The goal is to find the biaxial strain in the (0001) plane at which the maximum zone-centre phonon frequency without LO shift of Al3GaS6 (R3) comes to 369.82 cm⁻¹, give or take 1.00 cm⁻¹. The tool for this is PBE, run in VASP. The calculations could be run only at -0.8, 0, +0.8 and +1.6 %.

We start at 0 %. The result is 385.15 cm⁻¹. That is too high. A single run does not show which way to go, so a second run follows at +1.6 %. It gives 369.44 cm⁻¹. At +1.6 %, the result is 369.44 cm⁻¹. That meets the target of 369.82 cm⁻¹. The search took two runs.